Sought: the biaxial strain in the (0001) plane at which CaZn2As2 (P-3m1) has a density of 5.35 g/cm³, within 0.02 g/cm³. Calculated with PBEsol in VASP 6.6.1. The available settings are limited to -3, -2, -1 and 0 %.

First run at 0 %: 5.23 g/cm³.

So far the result is too low, and because stretching a crystal usually lowers its density, the search moves to -1 %: 5.30 g/cm³.

A linear estimate through the last two results gives about -1.7 %. Nearest available is -2 %: 5.38 g/cm³.

No setting meets the tolerance. The target of 5.35 g/cm³ lies between the results for the neighbouring settings -2 % and -1 %, but neither is close enough. The closer is -2 %, with 5.38 g/cm³. A straight line between the two reaches the target at about -1.6 %.